## Finding the strain along [001] under uniaxial stress that gives Nb2Co2SiGe (P-4m2) a desired transverse strain

We want to find the strain along [001] under uniaxial stress at which Nb2Co2SiGe (P-4m2) has a transverse strain of -0.3 %, to within 0.1 %, using HSE06 calculations in VASP. Calculations are available only at the following settings: -2.4, -1.2, +1.2 and +2.4 %.

At -1.2 %, the first run gives 0.3 %. The value so far is too high. Since a crystal that is stretched in one direction usually shrinks across it, the next setting to try is +2.4 %, which gives -0.6 %. A linear estimate from the last two points puts the target near +1.2 %, so we run at +1.2 %, the closest setting, and obtain -0.3 %. This is within the tolerance, so +1.2 %, with -0.3 %, answers the question after three runs.